Which thickness of a film with (010) faces brings the mean nearest-neighbour distance of Al2Ga2AsP3 (Cm) to 2.358 Å? We accept results within 0.002 Å. Each run is done with MACE 0.3.16 at the MACE-MPA-0 level. The list of possible settings is fixed: 3.9, 5.9, 7.8 and 9.8 Å. Runs at other settings are not possible.

Starting point: 3.9 Å. This gives 2.323 Å. Run one sat at the edge of the available settings. The value it gave was too low. So the search can only move one way from here. Next up is 7.8 Å, which gives 2.349 Å. The last step went the right way but not far enough. The next run is further on, at 9.8 Å. It gives 2.357 Å. The result falls within the tolerance. The search is done, with three runs in total.